We look for a mean nearest-neighbour distance of 3.31 Å, within 0.04 Å, among 13 crystals of space group R-3m that contain lead, calculating one candidate at a time with PBEsol in VASP. For guidance we use the mean atomic mass, which is known for all candidates:

\begin{tabular}{lr}
\hline
candidate & mean atomic mass (u) \\
\hline
Cs2CdPbF6 & 69.9 \\
Rh3Pb2Se2 & 125.9 \\
Mn2GaNi4Pb & 77.7 \\
TiPbN2 & 70.8 \\
MgPbSe2 & 97.4 \\
CdPb & 159.8 \\
Pd3Pb2S2 & 114.0 \\
GePb4Te5 & 153.9 \\
PtPbF6 & 64.5 \\
PbBi & 208.1 \\
Mn2GaCo4Pb & 77.8 \\
Rh3Pb2S2 & 112.5 \\
MgPbN2 & 64.9 \\
\hline
\end{tabular}

Earlier results show a rule for crystals of space group R-3m that contain lead: if the mean atomic mass is higher, the mean nearest-neighbour distance is mostly larger too. The choice follows this rule.

The calculation for Mn2GaNi4Pb, the first candidate, gives 2.44 Å. Since the value is too low, the next candidate has a higher mean atomic mass: GePb4Te5 with 153.9 u, giving 3.15 Å. The last two results give a linear estimate of about 171.1 u for the mean atomic mass. Of the remaining crystals, CdPb, at 159.8 u, is nearest, and it gives 3.29 Å. That is close enough to the target of 3.31 Å, so this crystal is the answer.